# A screen of crystals of space group Imm2 that contain tellurium for a given Debye temperature

Which of 10 crystals of space group Imm2 that contain tellurium has a Debye temperature of 156.14 K, within 7.00 K? We calculate the Debye temperature for one candidate at a time, with PET-MAD-S 1.6 in UPET.

Earlier calculations give the volume per atom of each candidate. The table below lists them.

```
candidate    volume per atom (Å³)
Cd4HgTe4S                    33.1
TaNbTeC                      16.6
ZnHg2Te3                     33.0
Cu2GeTe3                     26.9
Sc8Te3Se5                    22.3
Zn5Te2Se3                    24.9
GaInTeS2                     28.8
Zn3Cd2TeSe4                  26.2
Cu2SiTe3                     26.1
Mg3Te2Se                     31.1
```

Earlier results for crystals of space group Imm2 that contain tellurium show a pattern. Those with a larger volume per atom mostly have a lower Debye temperature. We use this to choose the next candidate.

We start with Zn3Cd2TeSe4. The result is 224.11 K.

This is too high. So we pick a crystal with a larger volume per atom: Mg3Te2Se, with 31.1 Å³. It gives 214.81 K.

The result is too high. A crystal with a larger volume per atom should help. We choose Cd4HgTe4S, at 33.1 Å³, and get 153.28 K.

With this crystal the search is complete.